Suppose we need the bulk modulus of AlN (zinc blende) to be 158.54 GPa, to within 2.00 GPa. At which share of Al replaced by Sc does that happen? Calculations with HSE06 in the unnamed code can tell us. For this question, the allowed settings are 0, 25, 50, 75 and 100 %. A run at any other setting is not possible.

As a first run, we take 75 %. This gives 162.57 GPa.

That is too high. With only one run, we do not yet know which way to go, so a second run is made at 100 %. It gives 152.30 GPa.

The search ends without a match. The target of 158.54 GPa lies between the results for 75 % and 100 %, which are neighbouring settings, but neither result is within the tolerance. The closer one is 75 %, with 162.57 GPa. A straight line between the two results reaches the target at about 85 %.